**Search among crystals that contain tantalum for a target volume per atom**

The aim was to find, among 13 crystals that contain tantalum, one whose volume per atom is 17.794 Å³ to within 0.300 Å³. I used MS2 in VASP 6.6.1 and calculated one candidate at a time.

The table below gives the known mean atomic mass of every candidate.

<table>
<tr><th>candidate</th><th>mean atomic mass (u)</th></tr>
<tr><td>TaAs (I4_1md)</td><td>127.94</td></tr>
<tr><td>Ta3Sb (Pm-3n)</td><td>166.15</td></tr>
<tr><td>Li2TaAsO6 (P4/m)</td><td>36.57</td></tr>
<tr><td>Hf2TaC3 (P-3m1)</td><td>95.66</td></tr>
<tr><td>TaNbWC3 (P3m1)</td><td>82.29</td></tr>
<tr><td>TaMo (CsCl type)</td><td>138.45</td></tr>
<tr><td>Ta2W2Si3Ge (Pmm2)</td><td>110.81</td></tr>
<tr><td>Ta2MoO8 (Cmm2)</td><td>53.26</td></tr>
<tr><td>TaCo2Ir (P4/mmm)</td><td>122.76</td></tr>
<tr><td>TaRu3 (Cu3Au type)</td><td>121.04</td></tr>
<tr><td>TaInO4 (P2/c)</td><td>59.96</td></tr>
<tr><td>TaNbIn2O8 (P2)</td><td>52.62</td></tr>
<tr><td>TaNb (Cmmm)</td><td>136.93</td></tr>
</table>

I relied on a trend seen in earlier results for crystals that contain tantalum: where the mean atomic mass is higher, the volume per atom is mostly larger as well.

1. For the first candidate, TaAs, the volume per atom is 17.015 Å³.
2. That is too low, so I turned next to a crystal with a higher mean atomic mass: TaNb, whose mean atomic mass is 136.93 u. It gives 17.840 Å³.

This crystal is the one I was looking for.